Target: a volume per atom of 13.51 Å³ for Ti2AlC (P6_3/mmc), within 0.04 Å³. The setting varied is biaxial strain in the (0001) plane, and the volume per atom is calculated with LDA using Quantum ESPRESSO. Runs are available only at -2, -1, 0, +1 and +2 %.

A first calculation at 0 % returns 13.28 Å³. At this stage the value is too low. Given that stretching a crystal usually gives it more volume, +1 % is the setting to try. It returns 13.49 Å³. This lies within tolerance of the target of 13.51 Å³, and the search ends after two runs.